## Exercise: a search through films with (110) faces for a chosen electron affinity

Using TPSS in VASP, we look for a crystal with an electron affinity of 2.2 eV, within 0.1 eV, among 14 films with (110) faces. The candidates are calculated one by one. The atomic positions and cell shapes were relaxed with PBEsol first.

For each candidate, the band gap is known from earlier calculations, as shown in the table.

```
candidate	crystal structure	film	band gap (eV)
In2Se3(110)	Imm2	11.6 Å	1.371
Si3Ge2(110)	C2/m	7.7 Å, H-capped	1.544
CdSe(110)	zinc blende	12.9 Å	1.367
Mg3ZnO4(110)	–	12 Å, Zn at the surface	1.466
Mg3Zn2O5(110)	–	7 Å, Zn at the surface	1.125
In2TeS(110)	Pmn2_1	7.8 Å	0.867
ScAlGaN3(110)	I4mm	8.6 Å	1.681
LiCl(110)	rock salt	14.3 Å	5.485
MgO(110)	–	7 Å, Mg at the surface	2.116
AlSb(110)	zinc blende	10.9 Å	0.514
GeSnTeSe(110)	P4mm	11.8 Å	0.647
CsCl(110)	CsCl type	5.8 Å	4.662
ZrHfO4(110)	I4_1/a	5.4 Å	3.012
In3As2P(110)	C222_1	17.1 Å	0.955
```

For films with (110) faces, a larger band gap mostly goes with a smaller electron affinity, according to earlier results. This helps us decide which candidate to try. Starting with ScAlGaN3(110), we get an electron affinity of 2.4 eV. Since we are above the target, we move to a larger band gap and try MgO(110), with a band gap of 2.116 eV. This gives 2.4 eV. The result is above the target. We therefore pick a crystal with a larger band gap, CsCl(110) (4.662 eV), and get 0.9 eV. A straight line through the last two results puts the target at a band gap of about 2.455 eV. Of the remaining candidates, ZrHfO4(110) (3.012 eV) comes nearest, and it gives 2.2 eV. This lies within the tolerance of the target, so we have found our crystal.